Finding a crystal with a specified minimum direct gap among crystals that contain sulfur

We screen 13 crystals that contain sulfur for a minimum direct gap of 2.25 eV, with a tolerance of 0.08 eV. Each calculation uses HSE06 in VASP and treats a single candidate. Before computing these properties, we relaxed each structure with PBE.

Each candidate is listed with its known mean atomic mass.

\begin{tabular}{lrr}
\hline
candidate & structure & mean atomic mass (u) \\
\hline
Ti3PtS8 & R-3m & 49.60 \\
Sn5Se2S3 & Imm2 & 84.77 \\
KInSO & Pmm2 & 50.49 \\
ZnCd2S3 & P3m1 & 64.40 \\
CdSnSeS & Pmm2 & 85.54 \\
TaVS5 & Pmn2\_1 & 56.03 \\
NaCuH2S2 & Pccm & 25.45 \\
CaTiSO2 & P4/mmm & 30.40 \\
MgCd3Se2S2 & P3m1 & 72.95 \\
TiPbSO2 & P4mm & 63.83 \\
LiNbS3 & R3c & 39.21 \\
Cd2HgTe2S & P3m1 & 118.78 \\
HfTeS & F-43m & 112.72 \\
\hline
\end{tabular}

Earlier results for crystals that contain sulfur show that a higher mean atomic mass mostly goes with a smaller minimum direct gap. This trend guides the choice of candidates.

We start with CdSnSeS, which gives 1.57 eV. The result undershoots. A lower mean atomic mass should help, so we take TiPbSO2 (63.83 u). It returns 2.34 eV. A linear estimate from the last two results suggests a mean atomic mass near 66.37 u. The closest remaining candidate is ZnCd2S3, with 64.40 u. Its result is 2.25 eV. The search is complete after three runs, as this crystal meets the target within the tolerance.